The aim is to find the biaxial strain in the (001) plane at which the density of MgZnO2 (Cmmm) reaches 4.02 g/cm³, within 0.01 g/cm³. This is determined by calculations with rigid-ion Morse in LAMMPS 22 Jul 2025. Of all conceivable settings, runs are possible only at -1.6, -0.8, 0, +0.8 and +1.6 %.

At -1.6 %, the first calculation yielded 4.14 g/cm³. It is known that stretching a crystal usually lowers its density. Because the current value is too high, -0.8 % was chosen next, and it yielded 4.11 g/cm³. A linear estimate from the last two results places the target near +1.60 %. The closest available setting is +1.6 %, which gave 4.02 g/cm³. With this result inside the tolerance, the search was concluded after three runs.

All runs described above are listed in the following table in the order in which they were carried out.

```
strain (%)  density (g/cm³)
-1.6                   4.14
-0.8                   4.11
1.6                    4.02
```